Matching a target mean nearest-neighbour distance within crystals that contain sulfur

Which of 12 crystals that contain sulfur has a mean nearest-neighbour distance of 2.2980 Å, within 0.0300 Å? The mean nearest-neighbour distance is calculated with PBE in VASP 6.6.1, one candidate at a time. Known mean atomic masses of the candidates:

```
candidate             mean atomic mass (u)
ZrWS4 (P222_1)                        67.2
RbNa2S3 (Amm2)                        37.9
CdHg3Te2SeS (Cm)                     135.1
NaLiNbVS6 (R3)                        36.6
Hg2Sn2TeSeS2 (Pmm2)                  113.7
Sn4SeS7 (R3m)                         64.9
GePbS2O2 (Cmmm)                       62.7
Mg6AlB3S12 (Pm)                       26.8
Mn2S3 (R-3c)                          41.2
LiGaSeS (I2_12_12_1)                  46.9
Pb8Te3Se3S2 (Pm)                     146.3
Zn4Se3S (P4/mmm)                      66.3
```

Among crystals that contain sulfur, earlier results show a common trend: the higher the mean atomic mass, the larger the mean nearest-neighbour distance, in most cases. This trend directs the search.

1. The search begins with CdHg3Te2SeS, and the result is 2.6922 Å.
2. The value is too high. Moving to a lower mean atomic mass, we calculate ZrWS4, whose mean atomic mass is 67.2 u, and obtain 2.3173 Å.

The search ends here after two runs: this crystal meets the target.